### The biaxial strain in its plane at which ScGeBiTe4 (single layer) reaches a given effective electron mass

We seek the biaxial strain in its plane at which ScGeBiTe4 (single layer) has an effective electron mass of 0.528 mₑ, to within 0.006 mₑ, and determine it with mTASK calculations in VASP. All crystal structures were first relaxed with a different method, namely HSE06, and then used in these calculations. Only a discrete set of settings can be examined here, namely 0, +0.5, +1 and +1.5 %.

We begin at 0 % and obtain 0.578 mₑ.

The first run used a setting at one end of the available range, and its value came out too high. Only the settings on one side of it therefore remain, and the next is +1 %, which gives 0.492 mₑ.

Drawing a straight line through the last two results, we expect the target at about +0.58 %. The closest setting we can use is +0.5 %. It gives 0.528 mₑ.

This lies within the tolerance of the target, so the search ends after three runs.